A target band gap among crystals that contain gallium

Using PBE0@PBE in GPAW, we calculate the band gap of 13 crystals that contain gallium one after the other until one of them comes within 0.100 eV of 5.314 eV. Before these calculations, the structures were relaxed with a different method, PBEsol. The mean atomic mass is known beforehand for all candidates and is given in the following table.

```
candidate          mean atomic mass (u)
Ga5InN6 (Cm)                      45.62
AlGa2N3 (Cm)                      34.74
GaAlP2 (Pmn2_1)                   39.66
Sr3GaN3 (P6_3/m)                  53.51
Al2GaIn3N6 (Cm)                   46.02
GaAlAs2 (P-4m2)                   61.64
AlGa2AsP2 (Imm2)                  50.55
ZnAl3GaCdO8 (R3m)                 32.60
CaGa2As2 (P2_1/c)                 65.87
Al2Ga5BiO12 (R3)                  40.18
Ga2SnO4 (Ama2)                    46.02
YAl2GaN4 (P-42m)                  33.58
AlGa3O6 (Cm)                      33.21
```

In crystals that contain gallium, as earlier results show, the band gap mostly decreases as the mean atomic mass becomes higher. This served as our guide in the search.

First we calculate Al2GaIn3N6 and obtain 2.349 eV.

Since the value is too low, the next choice is ZnAl3GaCdO8, with a lower mean atomic mass of 32.60 u. Its result is 5.277 eV.

Since this crystal meets the target, we stop here.